Lattice parameter a of Ge2Se6C (C222) as a function of pressure

Runs with PBE in GPAW are used to find the pressure at which Ge2Se6C (C222) reaches a lattice parameter a of 6.0056 Å. A deviation of up to 0.0200 Å is accepted. The runs are limited to 0, 1.5, 3 and 4.5 GPa.

A run at 0 GPa comes first. It gives 6.4922 Å. So far the result is too high. Since pressure usually shortens the lattice parameters, the next run uses 1.5 GPa. The result is 6.3038 Å.

A straight line through the last two runs reaches the target at about 3.9 GPa. The nearest available setting is 4.5 GPa. It gives 5.9962 Å. This result meets the target. The search stops after three runs.

The table gives each run in the sequence in which it was done.

| pressure (GPa) | a (Å) |
|---|---|
| 0 | 6.4922 |
| 1.5 | 6.3038 |
| 4.5 | 5.9962 |